The task is to find, among 12 films with (001) faces that contain phosphorus, a crystal with a work function of 4.51 eV, to within 0.05 eV. Each candidate is calculated separately with PBEsol in VASP 6.6.1. The table below lists the mean nearest-neighbour distance of each candidate from earlier calculations.

| candidate | crystal structure | film | mean nearest-neighbour distance (Å) |
|---|---|---|---|
| Zn3Sn3Sb4P2(001) | – | 14 Å, P at the surface | 2.742 |
| TaP4(001) | C2/c | 5.5 Å | 2.258 |
| InP(001) | rock salt | 8.2 Å | 2.692 |
| NbPS(001) | Immm | 11.9 Å | 2.435 |
| GdP(001) | rock salt | 8.5 Å | 2.792 |
| PtP2(001) | Pa-3 | 8.5 Å | 2.236 |
| Pt2As3P(001) | – | 11 Å, P at the surface | 2.452 |
| SrPbP(001) | – | 9 Å, Pb at the surface | 2.686 |
| GdY2P3(001) | – | 8 Å, Y at the surface | 2.778 |
| WP(001) | Pnma | 12.5 Å | 2.444 |
| GaAlP2(001) | Pmmn | 7.2 Å | 2.435 |
| Pd3As4P2(001) | – | 9 Å, P at the surface | 2.329 |

The search is guided by earlier results for films with (001) faces that contain phosphorus: where the mean nearest-neighbour distance is larger, the work function is mostly smaller. For NbPS(001), the first candidate, the calculation gives 5.08 eV. The value is too high. SrPbP(001), with a larger mean nearest-neighbour distance of 2.686 Å, comes next and gives 4.23 eV. The result falls short of the target. We pick a crystal with a smaller mean nearest-neighbour distance, Pt2As3P(001) at 2.452 Å, and obtain 4.93 eV. This search ends after three runs with no match for the target of 4.51 eV. By the search rule, the mean nearest-neighbour distance of the wanted crystal should lie between 2.452 Å and 2.686 Å. No candidate left on the list has a mean nearest-neighbour distance there. The best result so far was that of SrPbP(001), at 4.23 eV.